This record follows a search through 16 crystals that contain cadmium for a volume per atom of 13.61 Å³, within 0.90 Å³. Each candidate is calculated in turn with r2SCAN, using VASP. The following table lists the known mean atomic mass of each candidate.

```
candidate      structure  mean atomic mass (u)
CdMoSiO6            P312                    37
MgZnCdO3              P1                    42
ZnCd2HgS4             Pm                    77
MgCdHgTe3           C222                   120
Cd4GeSn3As8           C2                    92
CdHg6Te4Se3          R3m                   147
Zn2CdSnTe2Se2       Cmm2                    97
MgCdTe2            P-4m2                    98
Cd3Te2Se           P-6m2                   112
Al2CdSe4          spinel                    69
InCdAgSe3             Cc                    95
MgCd2Te3          P6_3mc                   105
CdPb2Se3           P-3m1                   127
MgZnCdS3            P3m1                    50
Be4CdAu3              R3                    92
CdSiTeC              R3m                    70
```

We rely on a trend seen in earlier results for crystals that contain cadmium. Those with a higher mean atomic mass mostly have a larger volume per atom.

1. First we calculate MgZnCdS3, which gives 22.49 Å³.
2. The result lies above the target, so the search moves to a lower mean atomic mass. CdMoSiO6, at 37 u, gives 11.28 Å³.
3. From a linear estimate based on the last two results, the target should lie at a mean atomic mass of roughly 40 u. We take MgZnCdO3, whose mean atomic mass of 42 u is nearest, and get 13.24 Å³.

The target of 13.61 Å³ is met by MgZnCdO3, at 13.24 Å³, after three runs.